We searched for the biaxial strain in the (110) plane that brought the band gap of BN (zinc blende) to 4.378 eV, within 0.020 eV, using PBE calculations in FLEUR MaX-R8.1. Before these calculations, the structures were relaxed with PBEsol. The available settings were -3, -2, -1 and 0 %, and no runs were made at other values.

The search began with a run at 0 % and a result of 4.472 eV. The opening run sat at one end of the range of settings, and its result was too high. That left settings on one side only, and the run at -1 % that followed gave 4.369 eV.

This was within the tolerance, and the search ended there. An interpolation between the runs gave about -0.91 % as the setting for exactly 4.378 eV.